Using PBEsol in VASP 6.6.1, we vary the pressure for GaCdCuO3 (P3m1) until its volume per atom comes to 10.54 Å³, within 0.04 Å³. We can run the calculations at 0, 4, 8 and 12 GPa, and at no other settings.

The first run, at 0 GPa, gives 11.03 Å³. Because pressure lowers the volume per atom, a value that is too high calls for 8 GPa next. This run gives 10.51 Å³. The result lies within the tolerance, and the search is done after two runs.